## Setting the shortest interatomic distance of Be (hcp) through the biaxial strain in the plane normal to [001]

At what biaxial strain in the plane normal to [001] does the shortest interatomic distance of Be (hcp) come to 2.227 Å, within 0.001 Å? The runs below, done with PBE in the unnamed code, answer this. Keep in mind that we can run it at -1.74, -0.51, 0 and +2.38 %, and at no other setting.

I started at 0 %, which gave 2.211 Å.

The value so far is too low. Since stretching a crystal usually moves its atoms apart, the next setting belongs on the side that corrects this, so I tried +2.38 %, which gives 2.226 Å. This result is close enough to 2.227 Å, so no further runs are needed. The search took two runs in total.